## Which of the single layers that contain sulfur had the wanted maximum atomic spin moment

The goal was to find, among 10 single layers that contain sulfur, a crystal with a maximum atomic spin moment of 2.3 μB, give or take 0.2 μB. Candidates were calculated one by one with PBEsol in CP2K.

Earlier calculations had already given the mean nearest-neighbour distance of each candidate, as listed below.

```
candidate  mean nearest-neighbour distance (Å)
MnPS3                                   2.1489
V3SnS8                                  2.3880
Mn2P2SeS5                               2.1640
V3Se4S2                                 2.3890
MnPSeS2                                 2.1830
VS2                                     2.3306
VSeS                                    2.3840
VPtSn2S8                                2.3953
V2SeS3                                  2.3606
ReSeS                                   2.4356
```

The choice of candidates drew on a pattern seen earlier in single layers that contain sulfur: where the mean nearest-neighbour distance was larger, the maximum atomic spin moment was mostly smaller. The first candidate was V3Se4S2, with a maximum atomic spin moment of 0.5 μB. The result fell short, so a crystal with a smaller mean nearest-neighbour distance came next. V2SeS3, at 2.3606 Å, gave 0.9 μB. The value was too low, pointing to a smaller mean nearest-neighbour distance. The next candidate, VS2 with 2.3306 Å, gave 1.0 μB. With the result too low, the next pick was MnPSeS2, whose mean nearest-neighbour distance was smaller at 2.1830 Å. It gave 4.6 μB. Here the trail went cold. The wanted crystal, going by the results and the rule that had shaped the search, needed a mean nearest-neighbour distance between 2.1830 Å and 2.3306 Å. Every candidate still waiting to be tried fell outside those bounds. Of all the crystals computed, VS2's value of 1.0 μB had been the closest.